**The bulk modulus of crystals with the wurtzite structure that contain nitrogen and the closest match to a target**

Which of 9 crystals with the wurtzite structure that contain nitrogen has a bulk modulus of 138 GPa, within 9 GPa? The bulk modulus is calculated with PBEsol in the unnamed code, one candidate at a time.

The table gives the volume per atom of the candidates, known from earlier calculations.

| candidate | volume per atom (Å³) |
|---|---|
| WN | 11.55 |
| AcN | 24.24 |
| GaN | 11.37 |
| AlN | 10.46 |
| BN | 5.88 |
| TaN | 12.77 |
| InN | 15.48 |
| PaN | 17.80 |
| LaN | 21.31 |

For crystals with the wurtzite structure that contain nitrogen, earlier results link a larger volume per atom to a lower bulk modulus in most cases. The choice of the next candidate follows this trend.

First comes GaN. Its bulk modulus is 189 GPa. Too high, so the search moves to a larger volume per atom. The choice is InN, with 15.48 Å³, which gives 136 GPa. The result lies within the tolerance, so this crystal is the one sought. The search took two runs.